Calculations with PBEsol in Quantum ESPRESSO 7.5 were made, one candidate at a time, to find which of 11 crystals of 5 elements reached a band gap of 2.697 eV, within 0.100 eV. Each candidate's mean atomic mass was available in advance and is shown in the table below.

| candidate | mean atomic mass (u) |
|---|---|
| BaSrTiPbO6 (F-43m) | 57.6 |
| BaZrTiSnO6 (P4mm) | 49.1 |
| Ta2Nb2V2C5N (Pm) | 60.3 |
| Ga3B2SbAs3N3 (P31m) | 51.6 |
| ZnCdCu4Ge2Te8 (C2) | 99.9 |
| NaSr6LiIr2O12 (R32) | 51.5 |
| BaAlAsO3F2 (P-62c) | 40.7 |
| CoNi2PtSi2Ge2 (Pm) | 71.6 |
| Sr4Ta2AlGaO12 (P4/m) | 50.1 |
| Y2Sc4GaInN8 (Fmm2) | 40.9 |
| NaLi3VInO6 (P1) | 25.5 |

For crystals of 5 elements, a higher mean atomic mass had mostly coincided with a smaller band gap in earlier results, so candidates were selected with this in mind. The search began with BaSrTiPbO6, which gave 1.778 eV. The value fell short of the target, and Y2Sc4GaInN8, whose mean atomic mass of 40.9 u was lower, was calculated next. It gave 0.637 eV. For Y2Sc4GaInN8 the result went the wrong way, which showed that the mean atomic mass alone did not determine the outcome. The search was nevertheless continued. Since the result was too low, the next candidate was chosen with a lower mean atomic mass. This was NaLi3VInO6 (25.5 u), which gave 2.743 eV. With this result the crystal being looked for had been found, after three runs.